The question addressed here is which pressure gives Nb (bcc) a lattice parameter a of 3.2598 Å, to within 0.0030 Å. Runs are carried out with PBEsol in ABINIT. The set of permitted settings is limited to 0, 3, 6 and 12 GPa, and any run must use one of these.

The first run, at 6 GPa, gives 3.2420 Å. It is known that pressure usually shortens the lattice parameters. With the present value too low, the search therefore moves to 0 GPa, which returns 3.2752 Å. On a linear estimate from the two most recent runs, the target lies near 2.8 GPa. A run at 3 GPa, the nearest available setting, gives 3.2581 Å. With this the target of 3.2598 Å is met to within tolerance, and no further runs are needed.